From 12 films with (100) faces, a crystal is to be identified whose electron affinity is 4.9 eV, within 0.1 eV. The electron affinity is obtained one candidate at a time from PBEsol calculations in GPAW 26.7.0. For each candidate, the band gap has already been calculated. The values are as follows.

| candidate | crystal structure | film | band gap (eV) |
|---|---|---|---|
| Pb2SeS(100) | Pmn2_1 | 8.6 Å | 0.986 |
| Hf3Se2O4(100) | – | 8 Å, Se at the surface | 0.778 |
| SiGe(100) | Imm2 | 3.9 Å, H-capped | 2.021 |
| SiGeO4(100) | C2/m | 8.7 Å | 0.259 |
| ZrO2(100) | Pca2_1 | 7.9 Å | 3.557 |
| NaNO2(100) | Imm2 | 7.1 Å | 2.402 |
| Li3ICl2(100) | I4/mmm | 11.6 Å | 3.233 |
| Ga3As2P(100) | I-4m2 | 5.9 Å | 0.173 |
| GaIn3Te4(100) | I-42m | 4.1 Å | 0.469 |
| ZnSb2O6(100) | P4_2/mnm | 9.4 Å | 1.454 |
| LiCuS2(100) | Pnnm | 8.8 Å | 0.631 |
| KCuS2(100) | Cmcm | 8.1 Å | 0.311 |

Among films with (100) faces, the electron affinity has in earlier results mostly fallen as the band gap rises, and the search is guided accordingly.

The search begins with ZrO2(100). Its electron affinity is calculated to be 3.8 eV. Since the value is too low, a candidate with a smaller band gap is chosen, namely NaNO2(100) (2.402 eV). The calculation gives 3.1 eV. Against the rule of thumb, the result for NaNO2(100) lies further from the target. Evidently the band gap does not account for everything, and the search goes on. As the value falls short of the target, the next candidate should have a smaller band gap. This is Hf3Se2O4(100), at 0.778 eV, which gives 4.9 eV. As this agrees with the target value of 4.9 eV within the tolerance, this crystal is the one sought.